## Tuning the volume per atom of Ta2NbN3 (Imm2) by biaxial strain in the (001) plane

Target: a volume per atom of 11.457 Å³ for Ta2NbN3 (Imm2), within 0.020 Å³. Calculations with MACE-MPA-0 in MACE search over biaxial strain in the (001) plane. The search is limited to runs at -1.2, 0, +1.2 and +2.4 %.

Starting at 0 % gives 11.354 Å³. The current value is too low. As stretching a crystal usually gives it more volume, the search steps to +1.2 % and obtains 11.469 Å³. The result lies within tolerance, and the search is complete after two runs.